Objective: a minimum direct gap of 3.661 eV ± 0.020 eV for GaP (zinc blende), reached by adjusting the biaxial strain in the (001) plane. Method: PBE0, run in VASP. Prior to these calculations, all structures had been relaxed with PBEsol. No settings other than -1, 0, +1 and +2 % can be run.

A first run at 0 % gives a value of 3.589 eV. Below target. A run at +2 % is added to determine the direction and returns 3.239 eV. The last step went the wrong way. The next run is on the other side, at −1 %, and gives 3.652 eV. The search ends here, since the result is close enough to the target. Total: three runs.